# Finding the strain along [111] under uniaxial stress that gives HfN (rock salt) the wanted volume per atom

For HfN (rock salt), I'm looking for the strain along [111] under uniaxial stress that gives a volume per atom of 11.57 Å³ ± 0.01 Å³, using WC in Quantum ESPRESSO 7.5. Calculations were possible at -1.2, 0, +1.2 and +2.4 %, and at no other settings.

Run 1 at 0 % comes out at 11.46 Å³. Stretching a crystal usually gives it more volume. Given that the value is too low, +2.4 % is the sensible next setting, and it gives 11.57 Å³. That meets the target of 11.57 Å³ within the tolerance. The search is finished.